At which biaxial strain in its plane does the band gap of Sb2Te2Se (single layer) come to 0.511 eV, within 0.020 eV? This is determined from LDA calculations carried out in VASP. The set of settings at which runs are possible is limited to -3, -1.5, 0, +1.5 and +3 %.

The first run, at 0 %, gives 0.784 eV. The first result lies above the target, but the direction in which to proceed cannot be inferred from one run. At −3 %, the value is 0.862 eV. The value moved away from the target. Reversing direction, the run at +1.5 % gives 0.650 eV. A straight line through the last two runs reaches the target at about +4.5 %. The nearest available setting, +3 %, gives 0.515 eV. Since this is within the tolerance, the search terminates here, having required four runs.